### Finding the biaxial strain in the (001) plane that gives HfTiN2 (P4/mmm) the Fermi velocity we want

To find the biaxial strain in the (001) plane at which the Fermi velocity of HfTiN2 (P4/mmm) comes to 7.38 ×10⁵ m/s (within 0.02 ×10⁵ m/s), I did a series of PBEsol calculations with Quantum ESPRESSO 7.5. Runs are possible at -1.5, 0, +1.5 and +3 % and at no setting in between.

I started at 0 %, which gave 7.48 ×10⁵ m/s.

Too high, but with only one run I couldn't tell which way to move. A second run at +3 % gave 7.21 ×10⁵ m/s.

A linear estimate from the last two runs gives about +1.1 %. Running at +1.5 %, the nearest setting available, gave 7.38 ×10⁵ m/s.

That was close enough, so the search ended after three runs.